This search looked among 13 silver-doped crystals for one with a substitution energy of 2.386 eV, within 0.090 eV, calculating one candidate after another with PBEsol in VASP.

Values of the distance to the site's neighbours from earlier calculations are given below for all candidates.

| candidate | crystal structure | defect | mean distance to neighbours (Å) |
|---|---|---|---|
| Cs4Au7Sn2 | R-3m | Ag-doped, cell of 26 atoms | 2.7719 |
| Al2Ru | I4/mmm | Ag-doped, −0.5% biaxial strain in the (001) plane, cell of 27 atoms | 2.8076 |
| TaWMo2 | Heusler | Ag-doped, cell of 32 atoms | 2.7873 |
| MgZnO2 | P3m1 | Ag-doped, cell of 32 atoms | 2.1805 |
| TiAu4 | I4/m | Ag-doped, cell of 30 atoms | 2.8596 |
| NiPtSi2 | P4mm | Ag-doped, cell of 32 atoms | 2.5673 |
| GaInPt | half-Heusler | Ag-doped, cell of 24 atoms | 2.6921 |
| Li7Mg | P-6m2 | Ag-doped, cell of 48 atoms | 2.9117 |
| TiAl3Cu | P3m1 | Ag-doped, cell of 30 atoms | 2.7354 |
| RbCuO | I4/mmm | Ag-doped, cell of 36 atoms | 2.0473 |
| Cd4Te3Se | R3m | Ag-doped, cell of 32 atoms | 2.6765 |
| In | fcc | Ag-doped, cell of 27 atoms | 3.2248 |
| Zr2Ir | I4/mcm | Ag-doped, cell of 24 atoms | 2.8393 |

Among silver-doped crystals, earlier results had shown that the substitution energy was mostly lower where the distance to the site's neighbours was larger. The candidates were picked with this in mind. The calculation for Ag-doped GaInPt, taken first, gave 0.893 eV. Being too low, the result pointed to a smaller distance to the site's neighbours. Ag-doped MgZnO2 (2.1805 Å) was calculated next and gave 3.897 eV. From the last two results, a linear estimate placed the target near a distance to the site's neighbours of 2.4378 Å. The candidate closest to this, Ag-doped NiPtSi2 with 2.5673 Å, gave 2.326 eV. This one fell within the tolerance and was taken as the result of the search for 2.386 eV.